Tuning the minimum direct gap of H2SeO3 (P1) through the pressure

The aim of this part of the work was to locate the pressure for which the minimum direct gap of H2SeO3 (P1) equals 7.089 eV within a tolerance of 0.004 eV. The calculations were carried out with PBE0@PBE in GPAW. The crystal structures used in these calculations had been relaxed beforehand with r2SCAN+D3(BJ). Since runs are possible only at 0, 2, 4 and 6 GPa, the answer is restricted to these values.

At 0 GPa, the initial run gives 6.995 eV. The opening run used an extreme setting and fell short of the target. This left settings on only one side to test, so 2 GPa was tried next and yielded 7.033 eV. The last step moved the value in the right direction but not far enough, so we continued to 6 GPa, which gives 7.091 eV. This is close enough to the target of 7.089 eV to fall within the tolerance, which ended the search. An interpolation between the calculated points places the exact value of 7.089 eV at approximately 5.86 GPa.